### Picking out one of the crystals of space group Pmc2_1 by its band gap

Which of 12 crystals of space group Pmc2_1 has a band gap of 1.4 eV, within 0.1 eV? We calculate the band gap with HSE06 in VASP 6.6.1, one candidate at a time. The structures come from an earlier relaxation with r2SCAN.

The table lists the mean atomic mass of each candidate, which we already know.

```
candidate,mean atomic mass (u)
AlGaPN,35.4
GaInAsN,68.4
NiIrGe2,99.0
HfTiO4,48.4
ZnAlNO,30.6
TiTaSi2,71.2
MgZn3O4,35.6
In2PN,68.7
CuAgP2Se2,65.2
InAlN2,42.5
Al2PN,24.7
GaBPN,31.4
```

For crystals of space group Pmc2_1, earlier results link a higher mean atomic mass to a smaller band gap in most cases. We let this steer the search. First we calculate AlGaPN, which gives a band gap of 1.1 eV. The result falls short, so we pick ZnAlNO, whose mean atomic mass is lower at 30.6 u. We obtain 3.4 eV. Too high. A higher mean atomic mass should help, so we try GaBPN (31.4 u) and get 1.4 eV. So this is the crystal we want. The search takes three runs in total.